We look among 13 crystals that contain bismuth for one with a volume per atom of 12.4 Å³, within 0.7 Å³. The volume per atom is calculated for one candidate at a time, with PBE in CP2K. The table lists the mean atomic mass of each candidate, which is already known.

```
candidate              structure  mean atomic mass (u)
Al4BiSbP2                   Pmm2                    63
NbBiSe4                     Cmmm                   103
In12BiSb2As3P6                P1                    93
Y4Pd4SiBi                   P4/m                   102
KBiO3           cubic perovskite                    59
AgBiO2                      P4mm                    87
TaBi2SbO8                     Cm                    71
Hf3Bi2S3                   P-62m                   131
NaBiS2                    P4/mmm                    74
Bi2TeC                        Cm                   139
Al3BiAs2                    P3m1                    73
ScBiO3                  P6_3/mmc                    60
TaAl2BiO8                     P2                    48
```

For crystals that contain bismuth, mean atomic mass and volume per atom mostly rise together in earlier results. A higher mean atomic mass therefore suggests a larger volume per atom.

First, NbBiSe4: the volume per atom is 29.1 Å³.

This is too high, so a crystal with a lower mean atomic mass is next: TaAl2BiO8, with 48 u. It gives 10.9 Å³.

Linear estimate: a mean atomic mass of about 53 u. Nearest remaining candidate: KBiO3, at 59 u. Result: 16.1 Å³.

We report a negative result. Based on the data and the selection rule, the sought crystal should have a mean atomic mass from 48 u to 59 u. The remaining candidates all lie outside this interval. TaAl2BiO8 came closest, with 10.9 Å³.